At which biaxial strain in the (0001) plane does the mean nearest-neighbour distance of TaW4C5 (P-6m2) reach 2.189 Å, within 0.002 Å? I ran PBEsol calculations in VASP to find out. The runs are limited to the following settings: 0, +1.5, +3 and +4.5 %.

At +3 % the result is 2.221 Å. The value so far is too high. Since stretching a crystal usually moves its atoms apart, the next run goes to +1.5 %, which gives 2.205 Å. A straight line through the last two runs reaches the target at about 0.0 %. The nearest available setting is 0 %, which gives 2.190 Å. That is within the tolerance, so the search stops here.